Finding a crystal with a given change in volume per atom among chlorine-doped crystals

Which of 12 chlorine-doped crystals has a change in volume per atom of 4.295 %, within 0.200 %? We calculate the change in volume per atom one candidate at a time with MACE-MPA-0 in MACE. Known values of the distance to the site's neighbours, taken from earlier calculations, are given for all candidates in the table.

```
candidate	crystal structure	defect	mean distance to neighbours (Å)
ZnCdHgS3	Cm	Cl-doped, cell of 36 atoms	2.7863
ZnTe	zinc blende	Cl-doped, cell of 32 atoms	2.7815
Mg3Te2S	P3m1	Cl-doped, cell of 24 atoms	2.8000
CsLaS2	R-3m	Cl-doped, cell of 28 atoms	3.1383
In2Cu2SeS3	C2	Cl-doped, cell of 32 atoms	2.8383
Hf4CN2	I-4m2	Cl-doped, cell of 35 atoms	2.4969
Na6MgO4	P6_3mc	Cl-doped, cell of 44 atoms	2.5851
RuO2	P4_2/mnm	Cl-doped, cell of 24 atoms	2.2557
Al2S3	R-3c	Cl-doped, cell of 30 atoms	2.6279
Fe3PO7	R3m	Cl-doped, cell of 33 atoms	2.0408
Sn2TeS3	R-3m	Cl-doped, cell of 24 atoms	2.8536
CoPdO2	R-3m	Cl-doped, cell of 28 atoms	2.1805
```

Guiding the search is a trend seen earlier in chlorine-doped crystals, whose members with a larger distance to the site's neighbours mostly show a smaller change in volume per atom. Starting from Cl-doped ZnCdHgS3, the calculated change in volume per atom is 0.635 %. Since the result falls short, the next pick has a smaller distance to the site's neighbours: Cl-doped RuO2 at 2.2557 Å, yielding 2.922 %. Below target, so we choose a smaller distance to the site's neighbours. Cl-doped Fe3PO7 (2.0408 Å) gives 4.626 %. The linear estimate from the last two results is a distance to the site's neighbours of about 2.0825 Å. Cl-doped CoPdO2, with 2.1805 Å, is nearest among those left and gives 4.261 %. Here the search ends, since this is the crystal that was looked for.